Runs with SevenNet-0 in SevenNet are used to find the pressure at which W3MoSi8 (C2/m) reaches a lattice parameter b of 3.192 Å. A deviation of up to 0.005 Å is accepted. The runs are limited to 0, 2, 4 and 8 GPa.

The first run, at 0 GPa, gives 3.228 Å. So far the result is too high. Since pressure usually shortens the lattice parameters, the next run uses 4 GPa. The result is 3.203 Å. The last change was in the right direction. It was too small, so 8 GPa comes next. It yields 3.180 Å. Between 4 GPa and 8 GPa the result passes the target of 3.192 Å. Still, neither setting comes within the tolerance. We report 4 GPa, with 3.203 Å, as the closest. The target would be reached at about 5.9 GPa on a straight line between them.